Setting the mean nearest-neighbour distance of Ti8C5 (R-3m) by varying the biaxial strain in the (0001) plane

Our question concerns Ti8C5 (R-3m): which biaxial strain in the (0001) plane yields a mean nearest-neighbour distance of 2.096 Å within 0.001 Å? We proceed by running MACE-MPA-0 calculations in MACE. Calculations are available only at -2.25, -1.5, -0.75 and 0 %, so the answer has to be one of these settings.

We begin at 0 % and obtain 2.113 Å.
-0.75 % is the next choice: the value is too high, and stretching a crystal usually moves its atoms apart. It yields 2.107 Å.
Drawing a straight line through the last two results, we expect the target near -2.13 %. We therefore run at -2.25 %, the closest available setting, and obtain 2.096 Å.
Since this is within the tolerance of the target value, the search is complete after three runs.